## Selecting one of the crystals of space group R3m by mean nearest-neighbour distance

I looked among 12 crystals of space group R3m for a mean nearest-neighbour distance of 1.894 Å, within 0.030 Å. The mean nearest-neighbour distance was calculated for one candidate after another, with PBE in Quantum ESPRESSO 7.5. I already had the mean atomic mass for each candidate, as given below.

| candidate | mean atomic mass (u) |
|---|---|
| GaAgSbCl | 84 |
| Ta3VMoC5 | 75 |
| AlGa2InSb4 | 96 |
| Al3GaBAs5 | 54 |
| LaFeO3 | 49 |
| Nb3V3Fe2 | 68 |
| LiNbO3 | 30 |
| Y3Sc3GaN7 | 41 |
| AlCoNi2 | 51 |
| In4SbAsP2 | 90 |
| MgZnS2 | 38 |
| TaSiC2 | 58 |

Among crystals of space group R3m, earlier results show that those with a higher mean atomic mass mostly have a larger mean nearest-neighbour distance. I used this to guide the choice. The first candidate is Al3GaBAs5, and its mean nearest-neighbour distance comes out as 2.372 Å. Too high, so I looked for a lower mean atomic mass and took MgZnS2 (38 u). The result is 2.383 Å. Against the rule of thumb, MgZnS2 took the result further from the target. The mean atomic mass alone does not decide the outcome, and the search goes on. Since the result is too high, the next candidate has a lower mean atomic mass. I chose LiNbO3 (30 u), which gives 1.899 Å. This crystal meets the target of 1.894 Å, and I ended the search here.